# Choice of share of Bi replaced by Zn for a target maximum gap near the Fermi level of Bi2Te3 (sheet)

Target: a maximum gap near the Fermi level of 0.993 eV for Bi2Te3 (sheet), within 0.007 eV. The share of Bi replaced by Zn is varied, and each run is calculated with PBEsol in VASP. Runs can be made at 0, 7.14, 12.5 and 25 % and at no other settings.

The run at 0 % comes first and gives 0.952 eV. With the value of the first run too low at the extreme setting, the search can proceed in one direction only. It continues with 12.5 %, giving 1.025 eV. A straight line through the last two runs reaches the target at about 7.0 %. The nearest available setting, 7.14 %, gives 0.989 eV. The result meets the target of 0.993 eV within tolerance, so the search stops here, after three runs.